Finding a crystal with a given work function among films that contain calcium

The question was which of 12 films that contain calcium has a work function of 3.240 eV, within 0.070 eV. The work function was calculated with PBE in the unnamed plane-wave code, for one candidate at a time.

Earlier calculations have already provided the mean nearest-neighbour distance of every candidate. These values are listed here:

```
candidate,crystal structure,film,mean nearest-neighbour distance (Å)
CaSi2(11-20),R-3m,3.9 Å,2.52
CaEu(11-20),WC type,11.7 Å,3.83
Ca3Al2GaSb(100),Imm2,10.8 Å,2.85
CaMn5S6(100),C2/m,11.1 Å,2.46
CaAg4Bi2(10-10),R-3m,4.2 Å,2.88
BaCaSb4(010),–,"9 Å, Ba at the surface",3.04
Sr8Ca4As6O3(100),–,"7 Å, Ca at the surface",2.74
CaCoCu4O6(100),–,"8 Å, Ca at the surface",1.92
BaCaGa4P4(11-20),P-3m1,5.9 Å,2.48
BaCa5(100),C2/m,9.8 Å,3.87
Ba6Ca4Pd5O15(100),–,"10 Å, Ca at the surface",2.19
Ca3Cu2Cl2O4(101),I4/mmm,11.4 Å,2.22
```

Earlier results for films that contain calcium show that those with a larger mean nearest-neighbour distance mostly have a smaller work function, and this was used to guide the choice of candidates.

1. For Ca3Cu2Cl2O4(101), the first candidate, the work function came out as 5.114 eV.
2. The result exceeded the target, and CaEu(11-20), whose mean nearest-neighbour distance was 3.83 Å, was chosen for its larger mean nearest-neighbour distance. It gave 2.638 eV.
3. To bring the result up, BaCaSb4(010) was taken next, as its mean nearest-neighbour distance of 3.04 Å is smaller. It gave 2.822 eV.
4. Too low, so the search moved to a smaller mean nearest-neighbour distance, choosing Sr8Ca4As6O3(100) at 2.74 Å. It gave 3.119 eV.
5. A linear estimate from the last two results places the target at a mean nearest-neighbour distance of about 2.62 Å. The nearest remaining candidate is CaSi2(11-20), at 2.52 Å, which gave 3.602 eV.

The search has been stopped without a match. From the results so far and the rule that guided the search, the wanted crystal should have a mean nearest-neighbour distance between 2.52 Å and 2.74 Å, but none of the untried candidates falls in that range. The closest result was that of Sr8Ca4As6O3(100), with 3.119 eV.